I wanted the share of Ge replaced by C at which Si4Ge3Sn (P3m1) has a density of states near the Fermi level of 0.137 states/eV per atom, to within 0.006 states/eV per atom. To find it, I ran r2SCAN in the unnamed code. I have 33.3, 50, 83.3 and 100 % to choose from when setting up runs, and nothing in between.

The first run, at 50 %, gives 0.163 states/eV per atom. The value is above the target. To see which direction lowers it, I ran 33.3 % next and got 0.134 states/eV per atom. That is within the tolerance, so the search ends here.